### Screening films that contain indium for a particular ionisation energy

Among 12 films that contain indium, the search is for a crystal with an ionisation energy of 5.19 eV, allowing 0.10 eV. Each candidate's ionisation energy is computed in turn with LDA in VASP. Before these calculations, the structures were relaxed with a different method, PBEsol. Earlier calculations provide the band gap of each candidate, as listed below.

| candidate | crystal structure | film | band gap (eV) |
|---|---|---|---|
| In3SbAs2(110) | – | 13 Å, Sb at the surface | 0.24 |
| Sc2InCu3O6(11-20) | – | 10 Å, In at the surface | 0.99 |
| SrAl2InSb(11-20) | P3m1 | 4.5 Å | 0.53 |
| AlGa2In2P5(010) | Imm2 | 4.0 Å | 1.54 |
| GaInN2(11-20) | P3m1 | 10.1 Å | 0.73 |
| In2Ge2O7(110) | C2/m | 15.7 Å | 1.53 |
| In2CO(11-20) | P-6m2 | 3.9 Å | 0.22 |
| TaInO4(001) | P2/c | 10.3 Å | 2.68 |
| In2TeC(11-20) | R3m | 5.9 Å | 0.27 |
| AlIn2AsP2(11-20) | P3m1 | 4.1 Å | 1.75 |
| GaInAsN(11-20) | P3m1 | 7.5 Å | 0.54 |
| ScAl2InN4(11-20) | P3m1 | 6.6 Å | 1.49 |

Among films that contain indium, previous calculations indicate that a larger band gap usually goes with a higher ionisation energy. This trend informs which candidate to examine next.

1. Beginning with Sc2InCu3O6(11-20), the ionisation energy is found to be 4.91 eV.
2. With the value below the target, ScAl2InN4(11-20) is chosen for its larger band gap of 1.49 eV. Its result is 5.15 eV.

This crystal fulfils the requirement, and no further candidates need to be examined.